**The energy above the undeformed crystal of ScAl3 (Cu3Au type) as a function of uniaxial strain along z, with a search for a target value**

Using PBEsol in the unnamed plane-wave code, I searched for the uniaxial strain along z that gives ScAl3 (Cu3Au type) an energy above the undeformed crystal of 8.4 meV/atom, within 0.4 meV/atom. I can give results for +0.6, +1.2, +1.8, +2.4 and +3 % only, since these are the settings at which runs are possible.

I start at +1.2 %, which gives 1.4 meV/atom. So far the result is too low, and the energy rises as the crystal is deformed further. I therefore tried +1.8 % next and got 3.1 meV/atom. Still short of the target, though on the right track, I continue to +2.4 % and obtain 5.5 meV/atom. The direction was right, the step too small. At +3 %, further on, I get 8.5 meV/atom. With this, the search is done. The result is within the tolerance, and it took four runs.

I collect the runs from this section in the following table, in chronological order.

```
strain (%)	energy above the undeformed crystal (meV/atom)
1.2	1.4
1.8	3.1
2.4	5.5
3	8.5
```